### Matching a density within crystals of space group Amm2

Among 11 crystals of space group Amm2, one with a density of 7.0 g/cm³ (tolerance 0.2 g/cm³) is wanted. Candidates are calculated singly with r2SCAN+rVV10 in the unnamed code. For all candidates, the mean atomic mass is known in advance:

```
candidate,mean atomic mass (u)
Ni2Pd4Si3,70
BaNb6O16,41
MgZnCd2S2O2,51
ScNbPb2F6,67
GaB2PN2,25
Al3NiCuRh,51
ZrHf3O8,63
Al4As3P,45
WMoSe6,94
Ga3InSb3As,96
Sr2ZrGeO6,44
```

Earlier results for crystals of space group Amm2 show that those with a higher mean atomic mass mostly have a higher density. This guides the choice of the next candidate.

1. The first candidate is GaB2PN2, with a density of 3.2 g/cm³.
2. The value falls short. ScNbPb2F6, with a higher mean atomic mass of 67 u, is tried next and gives 7.0 g/cm³.

This crystal meets the target of 7.0 g/cm³ within tolerance, so the search stops.